# Matching a chosen effective hole mass within a set of crystals of space group I2_12_12_1

Goal of this workflow: among 11 crystals of space group I2_12_12_1, find one whose effective hole mass is within 0.04 mₑ of 0.17 mₑ. The candidates are calculated one at a time in VASP at the PBEsol level.

Earlier calculations give the band gap of all candidates, collected in the following table.

| candidate | band gap (eV) |
|---|---|
| CaSiAsP | 0.9 |
| AsNO | 2.1 |
| AlAgTeS | 1.0 |
| MgSnSbP | 0.4 |
| NaInTeS | 1.6 |
| LaHfNO2 | 2.4 |
| ZnSiSbAs | 0.3 |
| MgSnAsP | 0.9 |
| TiSeS | 1.0 |
| CuBSeS | 1.5 |
| HfSiGeN4 | 2.7 |

For crystals of space group I2_12_12_1, earlier calculations suggest that band gap and effective hole mass tend to rise together. The choice of the next candidate follows this trend.

Our first calculation is for ZnSiSbAs, with a result of 0.09 mₑ. We need to go up, so we try MgSnSbP, whose band gap of 0.4 eV is larger. The calculation gives 0.14 mₑ. Since the value is within the tolerance, this is the crystal the search was meant to find.